## Crystals that contain phosphorus: screening by effective electron mass

Among 10 crystals that contain phosphorus, one with an effective electron mass of 0.237 mₑ within 0.020 mₑ is sought. GLLB-SC calculations in GPAW treat one candidate at a time. The geometries were relaxed with PBEsol prior to these calculations.

The following values of band gap come from earlier calculations on the candidates.

```
candidate      structure  band gap (eV)
Al2GaIn3As3P3         Cm          1.968
GaIn2P3             P3m1          1.318
K4HgP2              R-3m          3.106
Al3InP4            P-43m          2.961
BaLiGaP2           I-4m2          1.369
Ca2PCl              R-3m          3.057
B2PN                  Cm          1.435
AlPO4             P3_121          9.849
Al3InP4               Pm          2.630
Ga3P2N                Cc          1.973
```

The candidates are crystals that contain phosphorus. Earlier results for crystals that contain phosphorus indicate that a larger band gap mostly comes with a larger effective electron mass, and this guides which candidate is tried.

The search begins with Al3InP4 (P-43m), whose effective electron mass comes out at 0.365 mₑ. The next candidate, GaIn2P3, has a smaller band gap of 1.318 eV and gives 0.110 mₑ. Linear estimate: a band gap of about 2.136 eV. The nearest remaining candidate, Ga3P2N (1.973 eV), gives 0.151 mₑ. Too low: the search moves to a larger band gap, choosing Al3InP4 (Pm) (2.630 eV). The result is 0.332 mₑ. The search did not find the wanted crystal. Its band gap should fall between 1.973 eV and 2.630 eV, going by the rule followed and the results from four runs. No candidate left untried lies in that interval. The closest result was for Ga3P2N, with 0.151 mₑ.